This section searches 13 crystals of space group R3m for one with a minimum optical phonon frequency of 308.8 cm⁻¹ within 4.0 cm⁻¹. Each candidate's minimum optical phonon frequency is calculated in turn with optB88-vdW, using CP2K. Earlier calculations give the following values of volume per atom for the candidates.

| candidate | volume per atom (Å³) |
|---|---|
| InBSb2 | 27.54 |
| NbSe2 | 23.03 |
| ReTeS | 21.60 |
| ZnTlAsSe | 28.36 |
| Al2SbAs | 26.83 |
| HgSnTeSe | 29.22 |
| MoTe2 | 27.24 |
| B2PN | 8.91 |
| BiSbTeSe2 | 31.33 |
| GaInSbP | 28.57 |
| HfSiC2 | 13.12 |
| SnBiSbTe4 | 35.42 |
| BiSbTe2Se | 33.65 |

In earlier work on crystals of space group R3m, those with a larger volume per atom were mostly found to have a lower minimum optical phonon frequency. Candidates are picked with this in mind. A first calculation, for GaInSbP, returns 65.1 cm⁻¹. With the value below the target, a candidate with a smaller volume per atom is needed, and B2PN (8.91 Å³) gives 307.9 cm⁻¹. This meets the target of 308.8 cm⁻¹ to within tolerance, and the search among the crystals ends.